# Locating a required mean nearest-neighbour distance among crystals of space group Pm-3m

Among 14 crystals of space group Pm-3m, we seek a mean nearest-neighbour distance of 2.0823 Å, within 0.0300 Å. Each trial is one PET-MAD-S 1.6 calculation in UPET 0.3.1.

The candidates, with their known mean atomic mass:

| candidate | mean atomic mass (u) |
|---|---|
| CsK3F4 | 41 |
| Zn3SnTe4 | 103 |
| GePb3Se4 | 126 |
| Li8SO3 | 11 |
| Na4BrF3 | 29 |
| CaMg3F8 | 22 |
| Zr3TaC4 | 63 |
| K3TeH | 49 |
| Hf3TaC4 | 96 |
| InBi3N4 | 100 |
| Ti3TaC4 | 47 |
| Ga3AlAs4 | 67 |
| HfSn3Se8 | 97 |
| MgHf3N4 | 77 |

Use the trend found earlier for crystals of space group Pm-3m: a higher mean atomic mass mostly means a larger mean nearest-neighbour distance.

We start with Zn3SnTe4: 2.9501 Å. Too high, so the next pick has a lower mean atomic mass: Li8SO3, 11 u, giving 2.0893 Å. This crystal meets the tolerance and ends the search.